Among 12 crystals of four elements, one is sought whose effective electron mass equals 0.142 mₑ, to within 0.020 mₑ. Candidates are calculated one after another with rSCAN, using GPAW. The calculations rest on crystal structures obtained beforehand by relaxation with PBE.

Previous calculations have established the minimum direct gap of each candidate, and these values are summarized in the table.

```
candidate,structure,minimum direct gap (eV)
GaCuAsCl,I2_12_12_1,0.6
AlIn2As2P,Cm,0.9
Al2Ga2AsP3,Fmm2,1.9
AlGaInP3,Imm2,1.8
GaTlTeSe,C2,0.7
AlCuSiSe4,I-4,2.1
AlGaInN3,P3m1,1.1
CaSiGe2S5,Cm,1.4
Li3PSe2S2,Fmm2,2.1
GaAgAsCl,I2_12_12_1,1.0
Al2GaBN4,Pm,4.1
GaCuAsBr,I2_12_12_1,0.5
```

The choice of candidates rests on earlier findings for crystals of four elements, according to which their minimum direct gaps and effective electron masses mostly increase together.

The first candidate is GaTlTeSe, and its effective electron mass comes out at 0.229 mₑ. As the result is too high, GaCuAsBr is chosen next, its minimum direct gap of 0.5 eV being smaller. It produces 0.083 mₑ. As the result is too low, GaCuAsCl is chosen next, its minimum direct gap of 0.6 eV being larger. It produces 0.122 mₑ. The value lies within the tolerance of the target, and the crystal sought has been identified after three runs.